# Setting the volume per atom of NaScO2 (I4_1/amd) through the pressure

Calculations with SevenNet-l3i5 in SevenNet are used to find at which pressure the volume per atom of NaScO2 (I4_1/amd) comes to 11.1 Å³, within 0.1 Å³. Runs are possible only at 0, 1.5, 3, 4.5 and 6 GPa.

At 0 GPa, the first run gives 11.7 Å³. So far the value is too high. We know that pressure lowers the volume per atom. The search therefore moves to 1.5 GPa and obtains 11.5 Å³. A linear estimate from the last two runs puts the target near 4.5 GPa. We run at 4.5 GPa, the closest setting, and get 11.3 Å³. Drawing a straight line through the last two results gives about 7.5 GPa. At 6 GPa, the nearest setting, the result is 11.1 Å³. This lies within the tolerance. The search stops here, after four runs.